The question to be answered is which of 10 crystals of space group Fd-3m has a transverse speed of sound of 3.0 km/s, within 0.1 km/s. The transverse speed of sound is calculated for one candidate at a time with PET-MAD-S 1.6 in UPET.

For all candidates, the mean atomic mass is known in advance. The values are as follows.

```
candidate	mean atomic mass (u)
WS2	83
HfS2	81
Pb2SeS	131
TaNbC2	74
LiGa	38
V2Pb2O7	57
Al3Te4	84
Nb	93
SrSnSe2	91
SnSe2	92
```

Among crystals of space group Fd-3m, a higher mean atomic mass has mostly been found to go with a lower transverse speed of sound. The choice of candidates is guided accordingly. A first calculation is made for Nb, giving 2.3 km/s. Since the result falls short of the target, the next candidate should have a lower mean atomic mass. V2Pb2O7 is chosen (57 u), and 2.7 km/s is obtained. As the result is too low, LiGa is taken next, its mean atomic mass of 38 u being lower. The calculation gives 3.0 km/s. This crystal meets the target within the tolerance, and no further candidates are examined after three runs.